# Hafnium-doped crystals that contain oxygen: search for a crystal with the required maximum gap near the Fermi level

The objective was a maximum gap near the Fermi level of 3.041 eV, within 0.060 eV, from one of 9 hafnium-doped crystals that contain oxygen. Candidates were calculated one after another in VASP with PBEsol. Earlier calculations had given the following values of change in volume per atom for the candidates.

\begin{tabular}{lrrr}
\hline
candidate & crystal structure & defect & change in volume (\%) \\
\hline
BaSb2O6 & P-31m & Hf-doped, cell of 27 atoms & 0.6 \\
Sr3Ti2O7 & I4/mmm & Hf-doped, cell of 24 atoms & 3.0 \\
PbTiO3 & P4mm & Hf-doped, cell of 30 atoms & 1.5 \\
ZrTiO4 & Pnc2 & Hf-doped, cell of 24 atoms & -0.1 \\
Zr3TiO8 & I-42m & Hf-doped, cell of 48 atoms & -0.2 \\
Ba2TiSnO6 & Fm-3m & Hf-doped, cell of 40 atoms & 0.2 \\
Ba4Nb2O9 & P6\_3/m & Hf-doped, cell of 30 atoms & 1.1 \\
BaSrTi2O6 & Pmm2 & Hf-doped, cell of 40 atoms & 2.0 \\
Ta2O5 & Cmmm & Hf-doped, cell of 28 atoms & 1.2 \\
\hline
\end{tabular}

Earlier results for hafnium-doped crystals that contain oxygen showed that those with a larger change in volume per atom mostly had a smaller maximum gap near the Fermi level. This trend was used to choose the next candidate.

Hf-doped PbTiO3 was calculated first. Its maximum gap near the Fermi level came out at 1.843 eV. To bring the value up, a smaller change in volume per atom was needed. Hf-doped Zr3TiO8, at -0.2 %, was calculated and returned 3.385 eV. A straight-line estimate through the two latest results pointed to a change in volume per atom near 0.2 %. Among the candidates left, Hf-doped Ba2TiSnO6 (0.2 %) was closest. Its result was 2.781 eV. By linear estimate, the target corresponded to a change in volume per atom of about 0.0 %. Hf-doped ZrTiO4 was the closest remaining match at -0.1 % and gave 3.137 eV. The search ended without a match. Based on the results so far and the rule that guided the search, the wanted crystal was expected to have a change in volume per atom between -0.1 % and 0.2 %, but none of the untried candidates fell in that range. The closest result was that of Hf-doped ZrTiO4, at 3.137 eV.